In this example we had 13 chlorine-doped crystals that contain sulfur and wanted to find one with a substitution energy of −0.95 eV, within 0.06 eV. We calculated the substitution energy with PET-MAD-S 1.6+D3(BJ) in UPET, one candidate at a time.

The distance to the site's neighbours of each candidate was already known from earlier calculations. We listed these values in the table below.

| candidate | crystal structure | defect | mean distance to neighbours (Å) |
|---|---|---|---|
| Zn6SeS5 | P3m1 | Cl-doped, cell of 48 atoms | 2.54 |
| ZrHfS4 | P2/m | Cl-doped, +2% biaxial strain in the (100) plane, cell of 24 atoms | 2.72 |
| WSeS | P-6m2 | Cl-doped, cell of 24 atoms | 2.51 |
| Mo2TeSe2S | P3m1 | Cl-doped, +1.6% biaxial strain in the (0001) plane, cell of 24 atoms | 2.47 |
| ZrHfSeS3 | P3m1 | Cl-doped, cell of 24 atoms | 2.68 |
| SnS2 | CdI2 type | Cl-doped, +1.6% biaxial strain in the (0001) plane, cell of 27 atoms | 2.77 |
| HfSnSeS3 | P3m1 | Cl-doped, cell of 24 atoms | 2.66 |
| ZrHfSe2S2 | P-3m1 | Cl-doped, cell of 24 atoms | 2.66 |
| WS2 | – | Cl-doped, sheet, cell of 36 atoms | 2.48 |
| HfSeS | P2_1/m | Cl-doped, cell of 24 atoms | 2.69 |
| SiS2 | – | Cl-doped, sheet, cell of 36 atoms | 2.28 |
| Mo4Se7S | P3m1 | Cl-doped, cell of 36 atoms | 2.50 |
| Mg2SO | P4/mmm | Cl-doped, +0.5% biaxial strain in the (001) plane, cell of 32 atoms | 2.44 |

We used a trend seen in earlier results for chlorine-doped crystals that contain sulfur: those with a larger distance to the site's neighbours mostly had a lower substitution energy. This guided which candidate we picked.

1. We started with Cl-doped Mo2TeSe2S. Its substitution energy was −0.66 eV.
2. Too high. We moved to a crystal with a larger distance to the site's neighbours and chose Cl-doped WSeS, at 2.51 Å. Its result was 0.80 eV.
3. Here the rule of thumb failed: the result for Cl-doped WSeS was further from the target than before. Other things besides the distance to the site's neighbours played a part, so we went on. We were above the target. Following the rule of thumb, we tried Cl-doped ZrHfS4, whose distance to the site's neighbours of 2.72 Å is larger. The result was −0.77 eV.
4. Using a linear estimate from the last two results, we expected the target at a distance to the site's neighbours of about 2.74 Å. Among the remaining candidates, Cl-doped SnS2 was nearest, at 2.77 Å. It gave −0.94 eV.

The value lay within the tolerance, so this crystal was the one, and the search was complete after four runs.